For AlF3 (ReO3 type), the share of Al replaced by In giving a mean nearest-neighbour distance of 1.917 Å within 0.010 Å is located with PBEsol calculations in VASP. Calculations can be carried out only at 0, 33.3, 66.7 and 100 %.

The calculation at 100 % yields 2.073 Å.

With the end of the range already tried and found too high, the remaining settings all lay on one side. Of these, 66.7 % was chosen next. It gave 1.917 Å.

With this, 1.917 Å is matched within the tolerance after two runs, and the search is closed.